Our question: at what thickness of a film with (11-20) faces does the band gap of MgZnO2 (R3m) reach 2.046 eV, within 0.002 eV? We answer it with PBE calculations in Quantum ESPRESSO. The answer must come from the settings we can actually run. Those are 4.9, 6.5, 8.2 and 9.8 Å, and only those.

We begin with a run at 6.5 Å. It returns 2.042 eV.

Too low. We need a second point to see which way the value moves. At 4.9 Å it is 2.046 eV. That meets the tolerance. No further runs are needed.